Searching crystals of space group Immm for a target volume per atom

The aim is to find, among 9 crystals of space group Immm, one whose volume per atom is 14.24 Å³ to within 0.20 Å³. Each candidate is calculated in turn with MS-PBEl, using VASP 6.6.1.

Below is the mean atomic mass for all candidates, known before the search starts.

```
candidate  mean atomic mass (u)
Nb2NiSi2                   60.1
Sc2TaNbO8                  41.0
Nb2PtSi2                   87.4
Ge3SnO8                    38.7
Nb2CuSi2                   61.1
Nb2CoSi2                   60.2
Zr2AlSi2                   53.1
Hf2AlSi2                   88.0
Hf3SnO8                    65.2
```

For crystals of space group Immm, earlier calculations suggest that the mean atomic mass and the volume per atom tend to rise together: a higher mean atomic mass mostly means a larger volume per atom. That guides which candidate to try.

First up is Sc2TaNbO8, with a volume per atom of 12.15 Å³. Below the target. Nb2NiSi2 has a higher mean atomic mass, 60.1 u, and gives 14.12 Å³. That matches the target of 14.24 Å³, and the search ends after two runs.